Screening films with (111) faces by surface energy

Among 10 films with (111) faces, one with a surface energy of 0.411 J/m² to within 0.080 J/m² is sought. Each candidate in turn is calculated with PBEsol in GPAW 26.7.0. Previous calculations provide the mean nearest-neighbour distance for all candidates.

```
candidate   crystal structure    film  mean nearest-neighbour distance (Å)
Al3Rh(111)         Cu3Au type   4.4 Å                               2.6821
Cu3Au(111)         Cu3Au type   6.4 Å                               2.5856
Al(111)                   fcc  16.2 Å                               2.8418
Sn(111)                   fcc  16.4 Å                               3.2741
Pt(111)                   fcc   9.0 Å                               2.7614
Al3Cu(111)         Cu3Au type   4.5 Å                               2.7143
Co3Mo(111)         Cu3Au type   8.2 Å                               2.4136
Al2Pt(111)       antifluorite  10.2 Å                               2.5150
Ta(111)                   bcc   7.6 Å                               2.6855
FePd3(111)         Cu3Au type   6.6 Å                               2.6518
```

The choice of candidates rests on earlier results for films with (111) faces: in these, a larger mean nearest-neighbour distance usually comes with a lower surface energy.

First, Cu3Au(111) is calculated. Its surface energy comes out as 1.422 J/m². Too high a result calls for a larger mean nearest-neighbour distance. The choice falls on Al(111), whose mean nearest-neighbour distance is 2.8418 Å, and it gives 0.966 J/m². Since the value is too high, Sn(111) is chosen next for its larger mean nearest-neighbour distance of 3.2741 Å. It yields 0.397 J/m². With this result the search is complete after three runs, and this crystal is the one sought.